The question is which of 11 crystals of space group P2/m reaches a formation energy of -1.116 eV/atom, with a tolerance of 0.040 eV/atom. Candidates are calculated individually with r2SCAN in VASP. The mean nearest-neighbour distance of each candidate is known from earlier calculations and is listed below.

| candidate | mean nearest-neighbour distance (Å) |
|---|---|
| WMo3 | 2.731 |
| HfTa2NbC4 | 2.240 |
| LuScIn2N4 | 2.306 |
| V6CN5 | 2.033 |
| CuAu3Sb4 | 2.755 |
| W3Mo5 | 2.731 |
| ScInN2 | 2.272 |
| Al5Ni2Ru3 | 2.507 |
| TiAl | 2.713 |
| ZrTi2MoC4 | 2.187 |
| TaNbW2C4 | 2.199 |

The choice is guided by earlier results for crystals of space group P2/m: a higher formation energy is mostly found where the mean nearest-neighbour distance is larger.

The first calculation, for TiAl, yields a formation energy of -0.369 eV/atom. To bring the value down, ScInN2 is calculated next, with a smaller mean nearest-neighbour distance of 2.272 Å. It yields -1.047 eV/atom. On a linear estimate, the target corresponds to a mean nearest-neighbour distance of about 2.227 Å. Among the candidates not yet tried, HfTa2NbC4 is closest with 2.240 Å. Its result is -0.859 eV/atom. The value for HfTa2NbC4 went the wrong way, which shows that mean nearest-neighbour distance does not fully determine the result. The search continues. To bring the value down, V6CN5 is calculated next, with a smaller mean nearest-neighbour distance of 2.033 Å. It yields -1.093 eV/atom. With this result the target of -1.116 eV/atom is met, and the search stops after four runs.